# Determination of the share of Zn replaced by Ag that yields a prescribed density in Nb4Zn3Al6Si3 (Pmm2)

For Nb4Zn3Al6Si3 (Pmm2), the share of Zn replaced by Ag giving a density of 5.65 g/cm³ within 0.03 g/cm³ is searched for, using PET-OMat-S as implemented in UPET. The settings considered here are restricted to 0, 33.3, 66.7 and 100 %.

At 100 %, a value of 6.01 g/cm³ is obtained. Since the result at the outermost setting already exceeded the target, only settings on one side were left. The calculation was then repeated with 66.7 %, which gave 5.84 g/cm³. From a straight line through the two most recent results, the target is expected at about 29 %. The run is made at 33.3 %, the nearest available setting, and gives 5.64 g/cm³. With this value, the target of 5.65 g/cm³ is met within the tolerance, so the search was ended after three runs.